# Biaxial strain in the (0001) plane as a control parameter for the minimum direct gap of GaAlN2 (P3m1)

The question is at which biaxial strain in the (0001) plane the minimum direct gap of GaAlN2 (P3m1) reaches 4.263 eV, within 0.007 eV. We answer it with G0W0@PBEsol calculations in VASP. Structural relaxation was done beforehand, with PBEsol. No settings other than -1, -0.5, 0, +0.5 and +1 % can be used for a run.

The first run, at -1 %, gives 4.356 eV. Because the opening run was made at an extreme setting and already gave a value that is too high, the search can only move in one direction. We continue with 0 %, which yields 4.298 eV. A straight line through the last two runs reaches the target at about +0.60 %. The nearest available setting is +0.5 %, which gives 4.259 eV. That is close enough to the target, and no further run is needed.